# Worked example: tuning the volume per atom of Ca2ScVO6 (I4/m) through the biaxial strain in the (001) plane

The task in this exercise is to find the biaxial strain in the (001) plane that brings the volume per atom of Ca2ScVO6 (I4/m) to 11.179 Å³, to within 0.030 Å³, using r2SCAN+rVV10 as implemented in the unnamed plane-wave code. Calculations are available only at the following settings: -2, -1, 0, +1 and +2 %.

Starting at −2 %, the calculation yields 11.033 Å³. Recall that stretching a crystal usually gives it more volume. The value so far being too low, the next run takes 0 %, and the result is 11.335 Å³.

From a linear estimate based on the last two results, the target lies near −1.0 %. At −1 %, the closest setting, the result is 11.183 Å³. Since this result is within the tolerance of the target, no further run is needed.